**Setting biaxial strain in the (11-20) plane so that BN (wurtzite) has the wanted density**

We look for the biaxial strain in the (11-20) plane that brings the density of BN (wurtzite) to 3.544 g/cm³, within 0.010 g/cm³, calculating each setting with PBEsol in VASP 6.6.1. We can only run the calculations at -1.6, -0.8, 0, +0.8 and +1.6 %.

The search opens with a run at −1.6 %, which gives 3.602 g/cm³.

Because stretching a crystal usually lowers its density and the current value is too high, the next setting to try is −0.8 %. This yields 3.551 g/cm³. The result matches the target within the tolerance, so we stop here.